The question was which biaxial strain in the (001) plane brings the band gap of RbMnSb (P4/nmm) to 0.75 eV, give or take 0.01 eV. I answered it with PBEsol runs in VASP. We can only run it at -1.5, 0, +1.5 and +3 %.

The starting point was +3 %, which gave 0.78 eV. The first run used a setting at one end of the range, and its value was too high. So only settings on one side are left. Next I tried +1.5 %. It gives 0.71 eV. No setting hits the target. +1.5 % and +3 % sit next to each other, and 0.75 eV falls between their results. Neither is close enough. The best is +3 % at 0.78 eV. Linear interpolation puts the target at about +2.4 %.